The band gap of W2SeS3 (single layer) should come to 1.76 eV, within 0.01 eV. I search over the share of W replaced by Mo, with r2SCAN in VASP 6.6.1. Runs are possible at 0, 25, 50, 75 and 100 % only.

Starting point 100 %. Result: 1.65 eV. Since the first run sat at an extreme setting and gave too low a value, only one direction is left to search. The next run used 50 %. It gave 1.69 eV.

The last step went the right way, only not far enough. At 25 % the result is 1.76 eV. This result is within the tolerance, so no further runs are needed.